**Selecting among crystals of space group Pm by minimum direct gap**

Among 10 crystals of space group Pm, the one with a minimum direct gap of 4.374 eV, within 0.100 eV, was sought by calculating one candidate after another with HSE06@PBE in GPAW. The geometries were taken from an earlier relaxation with r2SCAN. Known values of the mean atomic mass for all candidates are collected in the following table.

```
candidate	mean atomic mass (u)
AlIn3P4	62
AlGa2Sb3	89
Si3GeSn2N8	36
Cd6TeSe3S2	92
La2Y2N3F3	55
AlIn3N4	53
AlInAsP	62
Si4GeSnN8	30
AlIn3As4	84
Zn6WMoN8	49
```

Among crystals of space group Pm, a higher mean atomic mass has mostly gone along with a smaller minimum direct gap in earlier results, which served as a guide in this search. The first candidate is Zn6WMoN8, whose minimum direct gap comes out as 3.968 eV. To raise the value, the search moves to a lower mean atomic mass and takes Si3GeSn2N8 (36 u), which gives 3.186 eV. Contrary to the rule of thumb, Si3GeSn2N8 takes the value further from the target, which shows that the mean atomic mass does not decide everything, and the search continues. As the result falls short of the target, Si4GeSnN8, with a lower mean atomic mass of 30 u, is calculated next and gives 4.362 eV. This is the crystal that was sought, and the search ends here.